Matching a target ionisation energy within films with (010) faces

Which of these 9 films with (010) faces has an ionisation energy of 5.28 eV, within 0.10 eV? I answered this with PBEsol calculations in VASP, one candidate after another.

From earlier calculations I already have the band gap for every candidate, listed below.

```json
[
  {"candidate": "TaGaO4(010)", "crystal structure": "P2/c", "film": "11.2 Å", "band gap (eV)": 3.1},
  {"candidate": "SrSiN2(010)", "crystal structure": "P2_1/c", "film": "7.3 Å", "band gap (eV)": 1.9},
  {"candidate": "TeO2(010)", "crystal structure": "P2_12_12_1", "film": "4.9 Å", "band gap (eV)": 3.0},
  {"candidate": "GeSnTe2(010)", "crystal structure": "Cm", "film": "6.5 Å", "band gap (eV)": 0.3},
  {"candidate": "LaYSc2O6(010)", "crystal structure": "Cm", "film": "3.5 Å", "band gap (eV)": 2.9},
  {"candidate": "GeSnTeSe(010)", "crystal structure": "R3m", "film": "6.3 Å", "band gap (eV)": 0.3},
  {"candidate": "LiInF4(010)", "crystal structure": "Pbcn", "film": "17.6 Å", "band gap (eV)": 3.2},
  {"candidate": "YScIn2N4(010)", "crystal structure": "C2/m", "film": "6.7 Å", "band gap (eV)": 0.3},
  {"candidate": "Zn3HgS4(010)", "crystal structure": "Cm", "film": "5.8 Å", "band gap (eV)": 2.1}
]
```

The choice is guided by earlier results for films with (010) faces, where a larger band gap has mostly come with a higher ionisation energy.

I start with TeO2(010), which gives 5.65 eV.

The result is too high. Next is LaYSc2O6(010), whose band gap is smaller at 2.9 eV, and it gives 5.24 eV.

That matches the target of 5.28 eV, so the search ends here after two runs.